## A target minimum direct gap among crystals that contain oxygen

Among 10 crystals that contain oxygen, we look for a minimum direct gap of 2.027 eV within 0.100 eV, computing each candidate with PBE in CP2K 2026.2. We take the formation energy of each candidate from earlier calculations and collect it in the table below.

| candidate | structure | formation energy (eV/atom) |
|---|---|---|
| Ca2TiSnO6 | Amm2 | -2.5222 |
| InAg7O4 | P2/m | -0.1432 |
| Zn3WPb3Sb2O14 | P321 | -1.3113 |
| Nb2O5 | Pmmn | -2.6206 |
| Li2MgNb2O7 | I4/mmm | -2.3873 |
| ZrHfO4 | R-3m | -3.4534 |
| BaSc2HfO6 | R32 | -3.2083 |
| GeSnO4 | P-4m2 | -1.2091 |
| LaYAl2O6 | P-3m1 | -3.0986 |
| CaWO4 | I4_1/a | -2.7234 |

Among crystals that contain oxygen, a higher formation energy has mostly gone together with a smaller minimum direct gap in earlier results, and the search makes use of this.

The first candidate is CaWO4, and its minimum direct gap comes out as 4.185 eV. This is too high, so we take a crystal with a higher formation energy next: GeSnO4, whose formation energy is -1.2091 eV/atom. It gives 0.510 eV. This is too low, so we take a crystal with a lower formation energy next: Nb2O5, whose formation energy is -2.6206 eV/atom. It gives 2.911 eV. A linear estimate from the last two results places the target near a formation energy of -2.1009 eV/atom. We take Li2MgNb2O7, the closest remaining candidate at -2.3873 eV/atom, and obtain 2.078 eV. This crystal matches the target of 2.027 eV, and the search stops after four runs.